At which biaxial strain in the (11-20) plane does the in-plane stress of Co3NiSi4 (R3) come to -9.3 GPa, within 0.9 GPa? Calculations with PBEsol in VASP answer this. Results are available for -2, -1, +1 and +2 %, and nowhere in between.

The first run, at +2 %, gives 7.9 GPa. So far the result is too high, and more stretching needs more tensile stress. This points to +1 % as the next setting. It gives 4.1 GPa. A linear estimate from the previous two runs gives about -2.5 %. Next comes -2 %, the nearest available setting, with -9.1 GPa. This is within the tolerance, so the search ends here.

For reference, the runs described above appear in the following table in the sequence in which they were performed.

| strain (%) | in-plane stress (GPa) |
|---|---|
| 2 | 7.9 |
| 1 | 4.1 |
| -2 | -9.1 |